We seek the pressure at which MnI2 (CdI2 type) has a minimum optical phonon frequency of 78 cm⁻¹, to within 1 cm⁻¹, and determine it with rev-vdW-DF2 calculations in VASP. For this question the available settings are 0, 2, 4, 6 and 8 GPa, and the answer must be drawn from among them.

At 6 GPa, the starting point, the result is 84 cm⁻¹. That lies above the target, but from one point we cannot yet tell the direction. A second run at 2 GPa gives 71 cm⁻¹. The last two runs, joined by a straight line, point to roughly 4.2 GPa. At 4 GPa, the nearest available setting, the result is 78 cm⁻¹. With this result inside the tolerance, the search is complete. It took three runs.

The following table summarizes the runs just described, listed in the order in which they were made.

\begin{tabular}{lr}
\hline
pressure (GPa) & min. optical phonon at Γ (cm⁻¹) \\
\hline
6 & 84 \\
2 & 71 \\
4 & 78 \\
\hline
\end{tabular}